The aim was to identify, among 8 crystals that contain copper, a crystal whose maximum atomic spin moment equals 1.56 μB to within 0.10 μB. Calculations at the vdW-DF-C09 level were run with SIESTA 5.4.2 for one candidate at a time.

From earlier calculations, the following values of mean nearest-neighbour distance are available for the candidates.

```
candidate           mean nearest-neighbour distance (Å)
CoCu (Cmmm)                                       2.404
CoCu3 (P4/mmm)                                    2.453
Mn3CuAu2Sn2 (Amm2)                                2.734
Na4CuPdF8 (P-1)                                   2.053
Co2NiCu (Pmm2)                                    2.450
MnAlCu2 (Heusler)                                 2.528
Na2CuF4 (P2_1/c)                                  2.035
Zn5CuO6 (P3m1)                                    1.964
```

Since, for crystals that contain copper, a larger mean nearest-neighbour distance has mostly been accompanied by a larger maximum atomic spin moment in earlier results, candidates are chosen with this in view. The search was started with Zn5CuO6. Its maximum atomic spin moment was found to be 0.00 μB. The value falls short of the target. Accordingly, CoCu, whose mean nearest-neighbour distance is larger at 2.404 Å, was calculated next and yielded 1.52 μB. This crystal meets the tolerance and is recorded as the result of the search, which required two runs.